### Which of the crystals that contain barium has the wanted mean nearest-neighbour distance

We search 10 crystals that contain barium for one with a mean nearest-neighbour distance of 2.174 Å, within 0.030 Å. Each candidate is calculated separately with MACE-MPA-0+D3(BJ) in MACE.

For all candidates, the mean atomic mass is known in advance:

| candidate | structure | mean atomic mass (u) |
|---|---|---|
| BaO2 | I4/mmm | 56.4 |
| Ba3Ti2SnO9 | Amm2 | 51.4 |
| Ba2In2O5 | Ima2 | 64.9 |
| BaSc2HfO6 | R32 | 50.2 |
| BaSrZr2O6 | P4/mmm | 50.3 |
| Ba2I2O | Cmmm | 108.9 |
| BaAl2SnO6 | I-42m | 40.6 |
| BaCaTi2O6 | Fm-3m | 36.9 |
| BaCa2SbN | P4/mmm | 70.7 |
| Ba3Ti2SnO9 | Pmm2 | 51.4 |

For crystals that contain barium, those with a higher mean atomic mass mostly have a larger mean nearest-neighbour distance. We use this to choose the next candidate.

The search begins with BaO2. The result is 1.881 Å.

Since the result is too low, the next candidate has a higher mean atomic mass: BaCa2SbN, at 70.7 u, giving 2.706 Å.

Fitting a straight line to the last two results points to about 61.5 u in mean atomic mass. Among those left, Ba2In2O5 is nearest with 64.9 u. Its result is 2.230 Å.

Summary: no hit. Expected mean atomic mass: between 56.4 u and 64.9 u, based on the results and the search rule. Untried candidates in that range: none. Closest result: Ba2In2O5, with 2.230 Å.